## Searching crystals that contain tungsten for a target density

The aim is to find, among 13 crystals that contain tungsten, one whose density is 6.1 g/cm³ within 0.3 g/cm³. Candidates are done one at a time, with PBE in GPAW. Known beforehand is the mean atomic mass of every candidate:

```json
[
  {"candidate": "W4BSe", "structure": "I-4m2", "mean atomic mass (u)": 138},
  {"candidate": "TaWMoAs3", "structure": "P3m1", "mean atomic mass (u)": 114},
  {"candidate": "TiWSe2", "structure": "P-3m1", "mean atomic mass (u)": 97},
  {"candidate": "ZrWC", "structure": "P3m1", "mean atomic mass (u)": 96},
  {"candidate": "V4W4Si3Sn", "structure": "P-43m", "mean atomic mass (u)": 95},
  {"candidate": "K2WBr6", "structure": "Fm-3m", "mean atomic mass (u)": 82},
  {"candidate": "Li2TiWO6", "structure": "R3", "mean atomic mass (u)": 34},
  {"candidate": "TiWSe5", "structure": "I4mm", "mean atomic mass (u)": 90},
  {"candidate": "Nb3Co12W", "structure": "P4/mmm", "mean atomic mass (u)": 73},
  {"candidate": "TiWO5", "structure": "I4mm", "mean atomic mass (u)": 45},
  {"candidate": "NbV2WO8", "structure": "Pmmm", "mean atomic mass (u)": 42},
  {"candidate": "NbWMo", "structure": "Cmcm", "mean atomic mass (u)": 124},
  {"candidate": "TaWSe8", "structure": "P422", "mean atomic mass (u)": 100}
]
```

Earlier results on crystals that contain tungsten give a trend. Where the mean atomic mass is higher, the density is mostly higher. The choice of candidate follows it.

1. The search starts with NbWMo, whose density is 12.5 g/cm³.
2. The result is above the target, so a crystal with a lower mean atomic mass comes next. This is Nb3Co12W, with 73 u. Its result is 10.2 g/cm³.
3. This is above the target. A candidate with a lower mean atomic mass is needed, and NbV2WO8 (42 u) is chosen. It gives 6.3 g/cm³.

Its value meets the target of 6.1 g/cm³. This is the crystal that was looked for.